Using PBE+U in VASP 6.6.1, we calculate the volume per atom of 11 crystals of space group Pmm2 one by one until one reaches 28.11 Å³, within 0.60 Å³.

The mean atomic mass of each candidate is already known and is listed in the table below.

| candidate | mean atomic mass (u) |
|---|---|
| HfV4Pb5O15 | 66.33 |
| Sr2LaNi3O7 | 46.32 |
| Cr3Fe9O16 | 32.66 |
| Ba5EuZn2Au20 | 175.31 |
| Gd4CuSn8 | 126.33 |
| MnCr8Ni3O16 | 32.25 |
| Ca3Mn2InO8 | 33.78 |
| Gd4CoPb8 | 180.43 |
| V4Co7CuO16 | 33.42 |
| SrSn2PbO6 | 62.82 |
| Sr2YNi3O7 | 42.48 |

To choose among the candidates, we use what earlier results for crystals of space group Pmm2 show: a higher mean atomic mass mostly comes with a larger volume per atom.

The search starts with HfV4Pb5O15, which gives 14.60 Å³. The value is too low. A higher mean atomic mass should help, so Gd4CoPb8 (180.43 u) is next. Its result is 28.07 Å³. This crystal is the one that was looked for, so the search ends here.